The task is to find the biaxial strain in the (001) plane at which Sr6ZnRu2O12 (C2/m) has a volume per atom of 14.352 Å³, to within 0.020 Å³. Calculations with PBE, run in VASP 6.6.1, are used for this. Only the settings 0, +0.75, +1.5 and +2.25 % can be computed.

The first run, at 0 %, gives 14.112 Å³.
The value so far is too low. Since stretching a crystal usually gives it more volume, the next setting is +1.5 %, which gives 14.364 Å³.
The result lies within the tolerance of the target value, and the search stops after two runs.